**Pressure needed for the target density of Si4Ge3Sn4C5 (P3m1)**

At which pressure does the density of Si4Ge3Sn4C5 (P3m1) come to 5.54 g/cm³, within 0.02 g/cm³? We answer this with rev-vdW-DF2 calculations in VASP. The available settings are limited to 0, 1.5, 3 and 6 GPa.

Run 1 at 0 GPa gives 5.19 g/cm³. The value so far is too low. Since pressure raises the density, the next run used 1.5 GPa, which gave 5.29 g/cm³. A straight line through the last two runs reaches the target at about 5.3 GPa. The nearest available setting, 6 GPa, gives 5.53 g/cm³. That lies within tolerance of the target of 5.54 g/cm³. The search ends after three runs.